Target shortest interatomic distance for Ta (bcc): a search over uniaxial strain along z

At which uniaxial strain along z does the shortest interatomic distance of Ta (bcc) reach 2.873 Å, within 0.001 Å? I answer this with r2SCAN calculations in the unnamed code. Available settings: 0, +0.5, +1, +1.5, +2, +2.5 and +3 %. Calculations at other settings are not possible.

My first run is at +2.5 %. It gives 2.887 Å.

The value so far is too high. Since stretching a crystal usually moves its atoms apart, I moved to +1 %, which gives 2.873 Å.

That meets the target: at +1 %, the value is 2.873 Å, after two runs.